Among 13 crystals that contain zirconium, we want one whose formation energy is −1.302 eV/atom, within 0.100 eV/atom. The formation energy comes from SevenNet-0 calculations in SevenNet, one crystal at a time.

We already know the mean nearest-neighbour distance of every candidate from earlier calculations:

```
candidate,structure,mean nearest-neighbour distance (Å)
Ba3ZrTi2O9,P-3m1,2.1877
Sr2ZrVS6,P-3m1,2.5608
Ba4ZrTi2SnO12,Pmm2,2.1444
Ca2ZrRuO6,I4/m,2.1031
ZrHfO4,I4_1/amd,2.2062
ZrHfCr2W2,Imm2,2.7406
Zr2HfSi2PbO12,C2,1.7875
BaSrZr2O6,I-42m,2.2480
Zr2HfGeO8,C222,2.0046
Zr3Mn3Bi2,R32,2.7903
ZrNbC2,R-3m,2.2857
Zr3O,R-3c,2.2781
Zr3HfS8,P-4m2,2.5871
```

Which candidate comes next? For crystals that contain zirconium, earlier results help. A larger mean nearest-neighbour distance there mostly means a higher formation energy.

1. For Sr2ZrVS6, the first candidate, the formation energy is −1.459 eV/atom.
2. Too low. We move to a larger mean nearest-neighbour distance and choose ZrHfCr2W2, whose mean nearest-neighbour distance is 2.7406 Å. The result is −0.210 eV/atom.
3. The linear estimate for the mean nearest-neighbour distance is about 2.5834 Å. No crystal left matches it exactly. Zr3HfS8 comes closest with 2.5871 Å and gives −1.390 eV/atom.

The search ends here, after three runs. This is the crystal we looked for.